Calculations with HSE06 (unnamed code) were run on one candidate after the other to find which of 12 crystals that contain gallium has a band gap of 1.4 eV, with a tolerance of 0.2 eV. Before these calculations, the structures had been relaxed with PBEsol. The mean atomic mass is already known for every candidate and is listed below.

```
candidate,mean atomic mass (u)
Y3Sc4GaN8 (Pmmm),39
GaCuTe2 (I4_1/amd),97
GaInCdO4 (R3m),52
Ga3PO7 (R3m),32
Al2Ga2SbAs3 (Amm2),67
AlGaIn2N4 (P2_1),48
AlGa2In2N5 (I-4m2),47
Ga3Sb2P (P3m1),81
YSc2GaN4 (I4/mmm),38
AlGa2As2N (P3m1),55
LiGaO2 (P4_12_12),27
MnGaNiRh (Pmmm),72
```

Since, for crystals that contain gallium, a higher mean atomic mass has mostly been found together with a smaller band gap, this trend served as a guide for the choice. The first candidate is Ga3PO7, with a calculated band gap of 5.4 eV. The value lies above the target. The search therefore moves to Ga3Sb2P, whose mean atomic mass of 81 u is higher, and obtains 0.0 eV. Joining the last two results by a straight line gives an estimated mean atomic mass of about 68 u, and Al2Ga2SbAs3, with 67 u, is the closest candidate left. Its result is 1.1 eV. The linear estimate based on the last two results is a mean atomic mass of about 63 u. Of the candidates not yet calculated, AlGa2As2N (55 u) lies nearest and yields 0.0 eV. This step, to AlGa2As2N, took the result away from the target despite the rule of thumb, and the mean atomic mass is therefore not all that matters. Since the value is below the target, the next choice is Y3Sc4GaN8, whose mean atomic mass is lower at 39 u. The result is 1.1 eV. From a straight line through the two most recent results, the target corresponds to a mean atomic mass of roughly 35 u. The nearest remaining candidate, YSc2GaN4 (38 u), gives 1.5 eV. The search thus ends with this crystal, which meets the target within the tolerance.